## Crystals of space group Pm-3n: search for a crystal with the required density of states near the Fermi level

Calculations with PBE in FLEUR MaX-R8.1 were run one candidate at a time to find which of 10 crystals of space group Pm-3n gives a density of states near the Fermi level of 1.10 states/eV per atom within 0.04 states/eV per atom.

The mean atomic mass was known for each candidate in advance:

| candidate | mean atomic mass (u) |
|---|---|
| V3Sn | 67.9 |
| Nb3Ga | 87.1 |
| Ta3Sb | 166.2 |
| NbGe3 | 77.7 |
| Hf3Ge | 152.0 |
| Ti3Sb | 66.3 |
| Nb3Os | 117.2 |
| MoGe3 | 78.5 |
| PtMo3 | 120.7 |
| Nb3Rh | 95.4 |

Previous results for crystals of space group Pm-3n had shown that a higher mean atomic mass was mostly accompanied by a lower density of states near the Fermi level, and the next pick was based on this. The first candidate was V3Sn, with a density of states near the Fermi level of 1.48 states/eV per atom. Since the value exceeded the target, Nb3Rh was chosen for its higher mean atomic mass of 95.4 u. The result was 0.77 states/eV per atom. Drawing a straight line through the last two points gave a mean atomic mass of about 82.6 u. MoGe3, with 78.5 u, was nearest among those left and yielded 0.55 states/eV per atom. For MoGe3, the value went the wrong way despite the mean atomic mass. Other factors evidently played a part, and the search went on. Since the value fell short of the target, NbGe3 was chosen for its lower mean atomic mass of 77.7 u. The result was 1.11 states/eV per atom. The result met the target of 1.10 states/eV per atom within the tolerance, so this was the crystal being sought.